### Finding the strain along [1-100] under uniaxial stress that gives SiGe2Sn (P3m1) a chosen uniaxial stress

Our task is to find the strain along [1-100] under uniaxial stress at which SiGe2Sn (P3m1) has a uniaxial stress of -2.23 GPa, within 0.20 GPa. Calculations with MACE-MPA-0, run in MACE, will answer it. The choice is restricted to -3, -1.5, +1.5 and +3 %, since these are the only settings at which a run can be made.

At -1.5 %, the starting point, the result is -1.10 GPa.

So far the value is too high. Physics gives a clear hint here: more stretching needs more tensile stress. Following that hint, we move to -3 % and obtain -2.23 GPa.

That is close enough to the target of -2.23 GPa, so we stop.